Matching a target shear modulus within crystals that contain phosphorus

A crystal is sought among 10 crystals that contain phosphorus whose shear modulus lies within 2.0 GPa of 40.9 GPa. The candidates are calculated in turn with PET-OMat-S, run in UPET. The table below gives the formation energy of every candidate, taken from earlier calculations.

```
candidate	formation energy (eV/atom)
B2PN (Pmc2_1)	-0.395
CaGaCuP2 (I-4m2)	-0.501
In2CdSnAs2P2 (Fmm2)	-0.169
Cu3SbP (Pmm2)	0.078
AlGa4InAs5P (Cm)	-0.344
Ga2InSbP2 (Imm2)	-0.223
Al3As2P (Cm)	-0.525
Ga4In2As3P3 (Cm)	-0.310
AlGaPN (Pmc2_1)	-0.570
Ga5InAs2P4 (Cm)	-0.345
```

For crystals that contain phosphorus, earlier results suggest that a higher formation energy usually comes with a lower shear modulus, so the choice follows that trend.

1. For AlGaPN, chosen first, the result is 68.9 GPa.
2. The value is too high. Moving to a higher formation energy, we calculate CaGaCuP2, whose formation energy is −0.501 eV/atom, and obtain 16.7 GPa.
3. A straight line through the last two results puts the target at a formation energy of about −0.533 eV/atom. Of the remaining candidates, Al3As2P comes nearest (−0.525 eV/atom) and gives 41.4 GPa.

The search ends here after three runs: this crystal meets the target.